# Locating the pressure at which B2SbAs (R3m) reaches a target minimum direct gap

For B2SbAs (R3m), we search for the pressure that brings the minimum direct gap to 2.51 eV within 0.02 eV. Each run is an HSE06@PBE calculation in GPAW 26.7.0. Structural relaxation was done beforehand with PBEsol. For this question the available settings are 0, 2, 4 and 8 GPa. Intermediate values cannot be run.

The search begins at 2 GPa, with a result of 2.24 eV. Since the result is too low and the direction is not yet known, a second run follows at 0 GPa, giving 2.14 eV. A straight line through the last two runs reaches the target at about 7.4 GPa. The nearest available setting is 8 GPa, which gives 2.50 eV. This meets the target of 2.51 eV within the tolerance, so no further runs are needed.